### Finding a given effective hole mass among crystals of three elements

The question is which of 12 crystals of three elements has an effective hole mass of 1.37 mₑ, within 0.06 mₑ. The effective hole mass is calculated with rSCAN in VASP, one candidate at a time. The geometries come from a prior relaxation with PBE+D3(BJ). Previous calculations provide the band gap for all candidates, as follows:

```
candidate  structure  band gap (eV)
BaSiN2           R3m          1.110
In2SeS         P-3m1          0.977
B2PN            Cmm2          0.782
Sb3As5O12         P1          3.592
GaInSe2       P6_3mc          0.810
SiPbN2           R3m          1.296
Al4Se3S         P3m1          1.526
Sn2Se3S         C2/m          0.761
SiGeN2           R3m          1.954
PtSnS4          C2/m          0.738
In4Se3S         P3m1          0.774
Sb3AsO6         P2_1          3.267
```

In earlier results for crystals of three elements, the effective hole mass was mostly larger where the band gap was larger. I took this as the guide for the search.

I started with Sb3As5O12. Its effective hole mass comes out as 2.77 mₑ.

That is too high, so the next candidate has a smaller band gap: SiGeN2, at 1.954 eV. It gives 0.93 mₑ.

Too low. I moved to a larger band gap with Sb3AsO6 (3.267 eV), which gives 1.39 mₑ.

So this crystal is the one that was wanted, and no further candidates need to be checked.